## Search among films with (010) faces for a target electron affinity

This section searches 8 films with (010) faces for an electron affinity of 4.48 eV, within 0.09 eV. Calculations are done individually with GPAW, using PBE. Values of band gap for each candidate, from earlier calculations, are listed below.

```
candidate       crystal structure              film  band gap (eV)
Na2ZnGeO4(010)               C2/m             7.6 Å            1.3
HfO2(010)                  P2_1/c             7.8 Å            1.9
Sb2Te2Se(010)                  Pm            14.7 Å            0.4
Ti2N2O(010)                Cmc2_1             9.1 Å            2.0
Sr2HfO4(010)                 Pbam             5.2 Å            2.4
Zn2CdSe3(010)                Imm2             6.2 Å            1.7
SiGe(010)                    Imm2  17.8 Å, H-capped            0.9
ZnSiN2(010)                Pna2_1            15.8 Å            2.5
```

Earlier results for films with (010) faces show that those with a larger band gap mostly have a smaller electron affinity. This guides the choice of candidates. For HfO2(010), the first candidate, the calculated electron affinity is 1.90 eV. Since the value is below the target, Sb2Te2Se(010) is chosen next for its smaller band gap of 0.4 eV. It yields 4.52 eV. This meets the target of 4.48 eV, so the search ends with this crystal after two runs.